Calculations with PBE in CP2K, made for one candidate at a time, are used to identify which of 14 crystals that contain tungsten has a density of states near the Fermi level of 0.66 states/eV per atom, within 0.01 states/eV per atom. The crystal structures were relaxed beforehand with PBEsol.

Known values of the mean atomic mass for all candidates appear in the table below.

| candidate | mean atomic mass (u) |
|---|---|
| K2ZrWSe6 (P4/mmm) | 82.71 |
| NbWMo (Fmm2) | 124.23 |
| WAs (wurtzite) | 129.38 |
| NbW2Mo (Pmmm) | 139.13 |
| NbW2Si6 (Fmmm) | 69.90 |
| TaWC2 (R-3m) | 97.20 |
| WP (wurtzite) | 107.41 |
| ZrTiWN3 (P3m1) | 60.83 |
| TiW3CN3 (P3m1) | 81.68 |
| TaNbWC3 (Imm2) | 82.29 |
| NbW (Cmme) | 138.37 |
| WMo6 (Fmmm) | 108.51 |
| WN (wurtzite) | 98.92 |
| VWO4 (Cmmm) | 49.80 |

Earlier results for crystals that contain tungsten show that those with a higher mean atomic mass mostly have a higher density of states near the Fermi level, and this guides the choice.

First in line is WAs. Its calculated density of states near the Fermi level is 0.96 states/eV per atom. Too high a result leads to TiW3CN3, a candidate with a lower mean atomic mass (81.68 u). The calculation gives 0.44 states/eV per atom. A straight line through the last two results places the target at a mean atomic mass of about 101.86 u. Of the remaining candidates, WN comes closest (98.92 u), and it gives 0.67 states/eV per atom. In total three runs were needed to find the crystal that was looked for.